# Tuning the density of Co2PdPbO4 (P2/m) by strain along [010] under uniaxial stress

Looking for the strain along [010] under uniaxial stress that gives Co2PdPbO4 (P2/m) a density of 9.095 g/cm³ (within 0.007 g/cm³). Using PBEsol in VASP 6.6.1. We can compute at -1.5, -0.75, 0, +0.75 and +1.5 % and at no other settings.

Run 1, at 0 %, gives 9.115 g/cm³. +0.75 % is next, because stretching a crystal usually lowers its density and the value so far is too high. It gives 9.082 g/cm³. There is no setting that works. 0 % gives a result on one side of 9.095 g/cm³, +0.75 % on the other. Both are outside the tolerance. We keep +0.75 %, with 9.082 g/cm³, as the closest. Between the two, a straight line reaches the target at about +0.45 %.